## Search among crystals that contain germanium for a target minimum direct gap

Which of 11 crystals that contain germanium has a minimum direct gap of 0.9 eV within 0.1 eV? Candidates are calculated one after the other with PBEsol in VASP. Values of mean nearest-neighbour distance for each candidate, from earlier calculations, are listed below.

| candidate | mean nearest-neighbour distance (Å) |
|---|---|
| SiGe2PbO8 (P3m1) | 1.6995 |
| In2Ge2O7 (Fd-3m) | 1.9533 |
| MgGeN2 (P3m1) | 1.8752 |
| ZrGeO4 (P2_1/m) | 1.8418 |
| Ba6GeO8 (Fm-3m) | 2.3544 |
| HfGe5N8 (I-4) | 1.8567 |
| WGeO5 (I4mm) | 1.8084 |
| Si3Ge3N8 (C2) | 1.7633 |
| Si5GeC6 (P3m1) | 1.8934 |
| BaGeCO (P3m1) | 2.0776 |
| HfSi4GeO12 (C2) | 1.6490 |

In earlier results for crystals that contain germanium, mean nearest-neighbour distance and minimum direct gap mostly change in opposite directions. Candidates are chosen accordingly. For ZrGeO4, the first candidate, the calculated minimum direct gap is 3.9 eV. Since the value is above the target, BaGeCO is chosen next for its larger mean nearest-neighbour distance of 2.0776 Å. It yields 1.1 eV. Too high. Moving to a larger mean nearest-neighbour distance, the next run is Ba6GeO8 (mean nearest-neighbour distance 2.3544 Å), with a result of 0.9 eV. This crystal is the one sought, and the search ends.